**Identifying a candidate with the required density among crystals of space group P-6m2**

Which of 11 crystals of space group P-6m2 has a density of 3.65 g/cm³, within 0.40 g/cm³? To answer this, candidates are calculated one after another using r2SCAN in VASP 6.6.1. The search is guided by the mean atomic mass, which is already known for all candidates:

```
candidate  mean atomic mass (u)
ZrHf5N6                   88.98
KCdCO3F                   32.93
KHfPBr2                   81.67
La2TiS2N2                 59.69
NbIr6W                   178.76
Ba2Li2CS                  55.44
La2ZrS2N2                 65.88
La2HfS2N2                 78.35
InCoSn2                  102.79
Cu7Ir                     79.63
Ta2MoN3                   83.31
```

Earlier results for crystals of space group P-6m2 show that those with a higher mean atomic mass mostly have a higher density, and this guides the choice of candidates. First to be calculated is La2ZrS2N2, with a density of 5.31 g/cm³. This is too high, so a crystal with a lower mean atomic mass comes next: Ba2Li2CS, whose mean atomic mass is 55.44 u. It gives 4.20 g/cm³. Since the result is above the target, KCdCO3F is chosen next for its lower mean atomic mass of 32.93 u. Its result is 3.90 g/cm³. The result is within tolerance of the target, which identifies this as the crystal sought.